Target: a refractive index of 2.20 for Rb2TeCl6 (Fm-3m), with a tolerance of 0.01. The setting to vary is the share of Cl replaced by Br, and the calculations use LDA in the unnamed plane-wave code. We can only run the calculations at 0, 16.7, 50, 83.3 and 100 %.

The search opens with a run at 16.7 %, which gives 2.00. Since the value is too low and one run cannot tell the direction, we also run at 83.3 %. The result is 2.16.

From the last two runs, a linear estimate points to 100 %. Rounding to the nearest available setting, we run at 100 % and obtain 2.20. The value lies within the tolerance of the target, so no further runs are needed.